# Screening crystals that contain silver by transverse speed of sound

Among 12 crystals that contain silver, we want one with a transverse speed of sound of 1.472 km/s, give or take 0.060 km/s. The calculations use PET-OMat-S in UPET and treat one candidate per run. Earlier calculations give the mean nearest-neighbour distance of each candidate, listed in the table below.

```
candidate     structure  mean nearest-neighbour distance (Å)
AlGaAg2Te4           Pc                                 2.70
HfAg3        Cu3Au type                                 3.00
CuAgRu             P3m1                                 2.65
Mn2NiAgSb2          R3m                                 2.59
TiAl4Ag2Mo       P4/mmm                                 2.73
MgAg2       cubic Laves                                 2.92
Al2CuAg             R3m                                 2.66
Cs5AgSe3          P-62m                                 3.20
In2Ag3Bi2          C2/m                                 2.99
Ag2SeS             R-3m                                 2.68
GaInAg2Te4         Aem2                                 2.73
Al2CoAg         Heusler                                 2.63
```

In earlier results for crystals that contain silver, the transverse speed of sound has mostly been lower where the mean nearest-neighbour distance is larger, so the mean nearest-neighbour distance serves as a guide for picking candidates.

1. We start with Ag2SeS, which gives 1.666 km/s.
2. Since the value is too high, we pick GaInAg2Te4, whose mean nearest-neighbour distance is larger at 2.73 Å. The calculation gives 1.502 km/s.

This crystal therefore meets the target of 1.472 km/s, and the search is complete after two runs.